**A target electron affinity among films with (110) faces**

This section searches 16 films with (110) faces for an electron affinity of 4.3 eV, with a tolerance of 0.1 eV. Each candidate is calculated in turn with r2SCAN using VASP 6.6.1. The crystal structures used in these calculations had previously been relaxed with PBE. The table below lists the band gap of every candidate, taken from earlier calculations.

| candidate | crystal structure | film | band gap (eV) |
|---|---|---|---|
| ZnSnSb2(110) | I-42d | 9.0 Å | 0.25 |
| HfSiO4(110) | I4_1/amd | 11.7 Å | 5.05 |
| RbNaTiF6(110) | F-43m | 12.0 Å | 4.83 |
| LuAuSn(110) | half-Heusler | 4.7 Å | 0.32 |
| SnC(110) | zinc blende | 9.0 Å, H-capped | 1.95 |
| Na2HgO2(110) | I4/mmm | 9.8 Å | 2.23 |
| GaInN2(110) | I-42d | 6.8 Å | 1.04 |
| SiGe(110) | zinc blende | 9.9 Å, H-capped | 1.35 |
| InAgS2(110) | I-42d | 8.4 Å | 1.49 |
| KBH4(110) | F-43m | 4.7 Å | 6.26 |
| PbS(110) | rock salt | 4.2 Å | 2.09 |
| InSb(110) | zinc blende | 18.8 Å | 0.51 |
| AlCuS2(110) | I-42d | 9.4 Å | 1.72 |
| SiC(110) | zinc blende | 6.2 Å, H-capped | 2.86 |
| BaCl2(110) | fluorite | 15.5 Å | 5.53 |
| InAs(110) | zinc blende | 13.1 Å | 0.77 |

Within films with (110) faces, earlier results link a larger band gap to a smaller value of electron affinity in most cases. The candidates are chosen accordingly.

The search starts with SiC(110), whose electron affinity comes out as 2.5 eV.

Because the result is too low, ZnSnSb2(110) is calculated next. Its band gap of 0.25 eV is smaller, and it yields 4.5 eV.

From a linear estimate, the target corresponds to a band gap of about 0.51 eV. The search continues with InSb(110), whose band gap of 0.51 eV is nearest, and obtains 4.2 eV.

This crystal matches the target 4.3 eV, so the search stops here after three runs.